Choosing the pressure to tune the minimum direct gap of TaPb2BiO6 (Pmm2)

At which pressure does the minimum direct gap of TaPb2BiO6 (Pmm2) reach 1.28 eV, within 0.03 eV? Calculations with rev-vdW-DF2 in Quantum ESPRESSO answer this. We can run at 0, 1.5, 3 and 6 GPa and at no other setting.

At 0 GPa, the starting value is 1.62 eV.

Since the first run was already at an end of the range and came out too high, all remaining settings lie on one side. 3 GPa is next and gives 1.29 eV.

That is within tolerance, so no further run is needed. The search took two runs.